Searching crystals that contain caesium for a target band gap

We now ask which of 15 crystals that contain caesium has a band gap of 4.5 eV, within 0.2 eV, calculating the band gap for one candidate at a time with HSE06@PBE in GPAW. The geometries entering these calculations come from a prior relaxation with PBEsol. To steer the search we use the mean atomic mass, which is already known for every candidate, as shown in the table below.

```
candidate,mean atomic mass (u)
Cs2SeBr6 (Fm-3m),91.6
CsReN2F2 (C2/c),64.2
Cs2BiSbO4 (P1),82.6
Cs2RbCl3 (P-3m1),76.3
Cs2GePbI6 (Fm-3m),130.7
CsKBr2 (P-3m1),83.0
Cs3RbI4 (Im-3m),124.0
CsRbSr2I6 (P4/mmm),115.5
CsRbF2 (P4/mmm),64.1
Cs2GeSnI6 (P4/m),121.9
CsPbI3 (P4/mbm),144.2
CsAsF6 (R-3m),40.2
Cs3RbF4 (Pm-3m),70.0
Cs3BiCl6 (Fm-3m),82.0
CsBr (P6_3/mmc),106.4
```

Among crystals that contain caesium, a higher mean atomic mass has mostly gone together with a smaller band gap in earlier results. We use this trend to decide which candidate to try next. Our first choice is Cs3BiCl6, for which we obtain 4.9 eV. Since the result is too high, CsKBr2 comes next. Its mean atomic mass of 83.0 u is higher. The calculation gives 5.5 eV. Against the rule of thumb, the result for CsKBr2 moved away from the target, so the mean atomic mass alone does not settle the matter. We proceed with the next step. Since the result is too high, CsBr comes next. Its mean atomic mass of 106.4 u is higher. The calculation gives 5.2 eV. As the last result is too high, we pick CsRbSr2I6, whose mean atomic mass of 115.5 u is higher, and find 4.4 eV. This crystal thus meets the target of 4.5 eV within the tolerance, and the search is complete after four runs.